**Finding a given ionisation energy among films with (001) faces**

Task: find which of 11 films with (001) faces has an ionisation energy of 7.126 eV, within 0.100 eV. Ionisation energy calculated one candidate at a time with r2SCAN in VASP 6.6.1. Relaxation was done separately, with PBEsol.

Earlier calculations give the following band gap for the candidates.

```
candidate     crystal structure                    film  band gap (eV)
ZrGeSO3(001)                  –  10 Å, S at the surface          1.503
NbInO4(001)                P2/c                   5.1 Å          3.159
NaBr(001)             rock salt                   8.9 Å          5.133
YScInN3(001)                  –  10 Å, Y at the surface          0.808
CsI(001)              rock salt                  15.3 Å          4.599
SiO2(001)                rutile                   8.0 Å          3.291
TiO2(001)                     –  7 Å, Ti at the surface          1.899
MgS(001)              rock salt                  10.4 Å          3.584
ScN(001)              rock salt                   6.7 Å          0.501
CaTiO3(001)                Pnma                   5.3 Å          3.485
Ge3Sn(001)                 C2/m         7.2 Å, H-capped          1.329
```

Previous results for films with (001) faces: larger band gap, mostly higher ionisation energy. Used to order the candidates.

The first candidate, ZrGeSO3(001), gives 6.282 eV. This is too low, so the next candidate has a larger band gap: TiO2(001), with 1.899 eV. It gives 5.950 eV. TiO2(001) moved the result away from the target, against the rule of thumb. Band gap does not decide alone. Search continues. To bring the result up, NbInO4(001) is calculated next, with a larger band gap of 3.159 eV. It gives 7.221 eV. This crystal fits. No further candidates checked.